The question is which of 15 crystals of four elements reaches a longitudinal speed of sound of 7.476 km/s, within 0.100 km/s. Each candidate is calculated in turn, with SevenNet-0 in SevenNet. Known values of mean nearest-neighbour distance from earlier calculations are given in the table for each candidate.

```
candidate,structure,mean nearest-neighbour distance (Å)
Sc2AlGa2N5,R3m,2.14
In2SiGeO7,Cm,1.77
Ga2In2SiO8,C2/m,1.87
AlNi12Si2Ge,I4/mmm,2.46
Na5Li3HfO6,R3,2.10
Al2In3BP6,Cm,2.30
Fe2CoNi2Pt3,Cmmm,2.58
ZnAg2GeS4,I-42m,2.36
YSc3InN5,R3m,2.30
SrCaPd8Sn4,I422,2.79
YTaSi2O8,I-4m2,1.73
Zr2VCN2,P-3m1,2.23
AlGa7SbP7,Cm,2.39
Sc2SiGeO7,Cm,1.76
HfTi2VO8,Cm,1.88
```

The choice uses a trend seen before in crystals of four elements. Crystals of this kind with a larger mean nearest-neighbour distance mostly have a lower longitudinal speed of sound.

Run 1 is for In2SiGeO7. It gives 6.194 km/s.

This is too low. The next choice is YTaSi2O8, whose mean nearest-neighbour distance is smaller, at 1.73 Å. It gives 7.475 km/s.

This crystal meets the target. The search is complete.